For ZnTe (zinc blende), we look for the biaxial strain in the (001) plane at which the volume per atom equals 29.330 Å³ within a tolerance of 0.060 Å³. The answer is found by running PBE calculations in VASP 6.6.1 at several settings. The settings available for runs are -1, 0, +1 and +2 %, and each run uses exactly one of them.

The search begins at 0 %, where the result is 29.505 Å³.

The value so far was too high, and since stretching a crystal usually gives it more volume, the search moved to -1 %, which gave 29.228 Å³.

Between the neighbouring settings -1 % and 0 % the result passes the target of 29.330 Å³, but neither of them lands within the tolerance, and no setting satisfies the search. The nearest result belongs to -1 %, with 29.228 Å³. Interpolating linearly between the two gives an estimate of about -0.6 %.